Question: which of 13 crystals that contain gallium has a minimum direct gap of 2.409 eV, within 0.080 eV? We calculate the minimum direct gap one candidate at a time, using PBE in VASP 6.6.1.

For all candidates, the mean atomic mass is known in advance:

```
candidate          mean atomic mass (u)
Sc5GaN6 (Cm)                       31.5
Ga3P2N (Cc)                        47.5
LaGaBi2O6 (R3)                     72.3
GaInS3 (C2/m)                      56.1
AlGaIn2As2P2 (Pm)                  67.3
GaAl3As4 (R3m)                     56.3
RbGa3 (I-4m2)                      73.7
LiGaO2 (P6_3/mmc)                  27.2
AlGaSnO5 (P2/m)                    36.9
GaInAg2S4 (I-4)                    66.1
Al3Ga3AsP5 (P1)                    43.3
AlGaIn2P4 (P3m1)                   56.3
GaHO2 (P2_13)                      25.7
```

For crystals that contain gallium, earlier results link mean atomic mass and minimum direct gap. As the mean atomic mass rises, the minimum direct gap usually falls. The choice follows that link.

1. We start with RbGa3. The result is 0.270 eV.
2. This is too low. So we pick a crystal with a lower mean atomic mass: Sc5GaN6, at 31.5 u. It gives 1.532 eV.
3. The result is below the target. The next candidate should have a lower mean atomic mass. We take GaHO2, whose mean atomic mass is 25.7 u, and get 2.442 eV.

This is the crystal the search was after. It took three runs to find it.